## Search for a target ionisation energy among films with (001) faces that contain silicon

Among 13 films with (001) faces that contain silicon, the one with an ionisation energy of 4.414 eV, within 0.100 eV, is sought. Candidates are calculated one after another with PBEsol, using GPAW. The table below lists the band gap of each candidate as obtained in earlier calculations.

```
candidate       crystal structure                              film  band gap (eV)
SiGe2F(001)                     –  10 Å, H-capped, F at the surface          0.593
SiGeO4(001)               P-42_1m                            16.7 Å          0.928
SiGeSn(001)                  C2/m                  10.6 Å, H-capped          0.803
SiGe2(001)                   C2/c                   6.5 Å, H-capped          1.098
Si(001)                      Cmcm                   6.3 Å, H-capped          0.761
SiGe4(001)                   C2/m                   8.5 Å, H-capped          1.299
Hf3Si2O10(001)                  –            8 Å, Si at the surface          3.380
ZrSiO4(001)                I4_1/a                             7.8 Å          4.167
SiO2(001)                P4_12_12                            10.6 Å          3.778
TiSiO4(001)                  P2_1                             4.8 Å          0.958
Mg6SiGe2(001)                Immm                            20.2 Å          0.195
Al2Si2O7(001)                C2/c                             4.4 Å          3.841
MgSiO3(001)                  C2/m                             5.5 Å          2.923
```

Earlier results for films with (001) faces that contain silicon show that a larger band gap mostly goes with a higher ionisation energy. This tendency guided the choice of candidates.

1. Starting with SiGe2(001), the calculated value is 4.683 eV.
2. This result is too high, so a crystal with a smaller band gap is taken next: Si(001), with 0.761 eV. It gives 4.413 eV.

This crystal is therefore the one sought.